The aim is to find, among 13 crystals of space group P4_2/nmc, one with a density of 6.18 g/cm³, to within 0.30 g/cm³. Candidates are calculated one after another with r2SCAN, using the unnamed plane-wave code. The mean atomic mass of each candidate is already known and is listed below.

| candidate | mean atomic mass (u) |
|---|---|
| SnO2 | 50.2 |
| SiO2 | 20.0 |
| GaSi2 | 42.0 |
| SiSb2 | 90.5 |
| GeS2 | 45.6 |
| Zr2O | 66.1 |
| WS2 | 82.7 |
| ZrO2 | 41.1 |
| HfO2 | 70.2 |
| TiTe2 | 101.0 |
| Cd2O | 80.3 |
| TiO2 | 26.6 |
| PbO2 | 79.7 |

Among crystals of space group P4_2/nmc, a higher mean atomic mass has mostly gone with a higher density in earlier results. The search uses this to pick candidates.

Candidate 1 is PbO2. The calculation gives 10.15 g/cm³. The result is too high. We move to a crystal with a lower mean atomic mass, ZrO2 (41.1 u), which gives 6.04 g/cm³. This crystal is the one that was looked for, so the search stops here.